Here there are 14 crystals of three elements, and the goal is the one whose density comes to 6.268 g/cm³, within 0.400 g/cm³. Each candidate is calculated separately with PBEsol, using GPAW. We already know the mean atomic mass of all the candidates:

```
candidate                 mean atomic mass (u)
GaAuRe2 (P4/mmm)                           160
KMgP (P4/nmm)                               31
HfTiSi2 (Pmmm)                              71
Co2IrSi3 (P4/mmm)                           66
SiGe5Sn2 (I-4)                              79
In2Ni3Pd (P-6m2)                            85
Ni3PbC (Pm-3m)                              79
BaCd2As2 (P-3m1)                           102
Mg3ZnO4 (P4/mmm)                            25
CaCo2As2 (I4/mmm)                           62
ZnHgO2 (P3m1)                               74
ZnAu2O4 (I4_1/a)                            75
Nb3Al3C5 (P6_3/mmc)                         38
KMgH3 (cubic perovskite)                    13
```

Among earlier results for crystals of three elements, those with a higher mean atomic mass mostly have a higher density, so that is what guides the choice here.

The first candidate is Nb3Al3C5, with a density of 5.735 g/cm³. We're below the target, so we pick CaCo2As2, whose mean atomic mass of 62 u is higher. That gives 6.449 g/cm³. So CaCo2As2 is our answer, at 6.449 g/cm³ against a target of 6.268 g/cm³, found in two runs.